Which of 13 films with (010) faces that contain oxygen has an ionisation energy of 5.514 eV, within 0.100 eV? The ionisation energy is calculated for one candidate at a time with PBEsol in Quantum ESPRESSO.

Previous calculations supply the following values of mean nearest-neighbour distance:

| candidate | crystal structure | film | mean nearest-neighbour distance (Å) |
|---|---|---|---|
| AgBiO2(010) | C2/m | 7.1 Å | 2.0554 |
| MgSnO2(010) | P2_1/m | 7.0 Å | 2.0226 |
| HfO2(010) | P2_12_12 | 5.1 Å | 1.9591 |
| LaY3O6(010) | Cm | 3.7 Å | 2.1470 |
| Sr2ZnWO6(010) | P2_1/c | 5.6 Å | 1.9355 |
| Li2MnO2F(010) | Cc | 4.4 Å | 1.8584 |
| Ba2CuO3(010) | Immm | 8.2 Å | 2.1274 |
| MgZn2CdO4(010) | Amm2 | 7.8 Å | 1.9085 |
| Ta2O5(010) | Pmmn | 19.5 Å | 1.9313 |
| Au2O3(010) | Fdd2 | 9.6 Å | 1.9735 |
| SiGeN2O(010) | Cc | 11.3 Å | 1.6892 |
| ZrSi3O8(010) | Cmmm | 9.5 Å | 1.7747 |
| Nb2O5(010) | Pmmn | 6.4 Å | 1.8700 |

Earlier results for films with (010) faces that contain oxygen show that those with a larger mean nearest-neighbour distance mostly have a lower ionisation energy. This guides the choice among the candidates.

1. We begin with MgSnO2(010). Its ionisation energy comes out as 4.634 eV.
2. To raise the result, we choose MgZn2CdO4(010), whose mean nearest-neighbour distance of 1.9085 Å is smaller. The calculation gives 5.563 eV.

With a value this close to the target of 5.514 eV, this crystal is the answer, found after two runs.